**Finding a crystal with a target band gap among crystals that contain calcium**

Which of the 16 crystals that contain calcium has a band gap within 0.10 eV of 2.06 eV? I calculated the candidates in turn with rVV10, using the unnamed code.

Listed here is the formation energy of each candidate, as obtained in earlier calculations.

```
candidate    structure  formation energy (eV/atom)
Ca2Bi2Te5        P-3m1                      -0.592
CsCaLiF4        P4/mmm                      -3.166
Ca2TiSnO6         P4mm                      -2.788
Ca2NbBiO6         Pmm2                      -2.514
CaSnO2            P4mm                      -2.135
SrCaZrSnO6       F-43m                      -2.872
Ca2CuOsO6        Fm-3m                      -1.814
Ca2AgOsO6        Fm-3m                      -1.593
ThCa2HfBr12       Pmm2                      -1.951
CaHfBr6           Pmma                      -1.793
NaCa2OsO6        Fm-3m                      -2.020
Ca2GeSnF8         P4mm                      -3.113
ThCaBr6           Pmma                      -2.137
Ca2LiOsO6        Fm-3m                      -2.179
CaCdPF          P4/nmm                      -1.810
CaH6C2          P2_1/c                      -0.255
```

For crystals that contain calcium, previous results indicate that the formation energy and the band gap tend to move in opposite directions: where the formation energy is higher, the band gap is mostly smaller. This informs the order of candidates. For the first candidate, Ca2CuOsO6, the band gap comes out as 0.00 eV. Too low, so SrCaZrSnO6 was next, as its formation energy of -2.872 eV/atom is lower. The result was 3.62 eV. A linear estimate from the last two points places the target near a formation energy of -2.416 eV/atom. The closest remaining candidate is Ca2NbBiO6, at -2.514 eV/atom, which yielded 1.45 eV. A linear estimate from the last two results points to a formation energy near -2.615 eV/atom. The closest remaining candidate is Ca2TiSnO6, at -2.788 eV/atom, which gives 2.04 eV. With this result, the crystal sought has been found, after four runs.